# Dependence of the volume per atom of Ti2TaVO8 (P1) on strain along [010] under uniaxial stress

For Ti2TaVO8 (P1), we seek the strain along [010] under uniaxial stress giving a volume per atom of 11.060 Å³, with a tolerance of 0.010 Å³, from PBE calculations carried out in the unnamed plane-wave code. Calculations are available only at -3, -1.5, 0, +1.5 and +3 %.

Starting at 0 %, we obtain 10.996 Å³.

It is known that stretching a crystal usually gives it more volume. As the result was too low, the search moved to +1.5 % and obtained 11.053 Å³. The result meets the target of 11.060 Å³ within the tolerance, ending the search after two runs.